The task is to find which of 14 crystals with the half-Heusler structure has a Drude plasma energy of 7.5 eV, to within 0.2 eV. We work through the candidates one by one. The calculations use PBEsol in VASP.

Below is the volume per atom of each candidate. These numbers are from earlier calculations.

```
candidate  volume per atom (Å³)
VRuSi                     15.10
MgMnBi                    22.79
MgInGe                    23.85
NiMoSi                    14.16
AlCuIr                    14.91
LuHgSn                    25.98
TiVSi                     17.37
VPtSi                     15.93
MnPtSb                    19.29
TiRuSb                    18.77
MgAuSn                    22.01
InAuPd                    20.33
AlCoRu                    15.05
ZnNiSb                    16.73
```

The choice was guided by earlier results for crystals with the half-Heusler structure. In that group, those with a larger volume per atom mostly have a higher Drude plasma energy.

For AlCuIr, the first candidate, we get 4.7 eV. The value is too low, so the next crystal needs a larger volume per atom. We try InAuPd (20.33 Å³) and get 7.5 eV. This is within the tolerance of the target. So this is the crystal we were looking for.